Finding the thickness of a hydrogen-capped film with (10-10) faces that gives SiGe3 (P6_3mc) a set band gap

At which thickness of a hydrogen-capped film with (10-10) faces does the band gap of SiGe3 (P6_3mc) come to 1.02 eV, within 0.05 eV? We find out with LDA in GPAW 26.7.0. The runs exist for 3.4, 6.8, 10.2 and 13.6 Å, and for no other settings.

Run one uses 3.4 Å and yields 1.66 eV. The first run used a setting at one end of the range and gave a value that is too high. Only settings on one side remain. The next run therefore uses 6.8 Å, which gives 0.99 eV. This meets the target of 1.02 eV. The search ends.